Task: find the share of Al replaced by Ga at which the mean nearest-neighbour distance of AlN (zinc blende) reaches 1.9159 Å, within 0.0030 Å. Each trial is a WC calculation in SIESTA. Keep in mind that calculations are possible at 0, 25, 50, 75 and 100 % only.

At 100 %, the first run gives 1.9571 Å. Since the starting setting was an extreme one and its result came out too high, the search can only move in one direction. Trying 75 % gives 1.9211 Å. Since the last step did not go far enough, we continue to 50 % and get 1.9139 Å. Since this is within the tolerance, no further runs are needed. In total the search took three runs.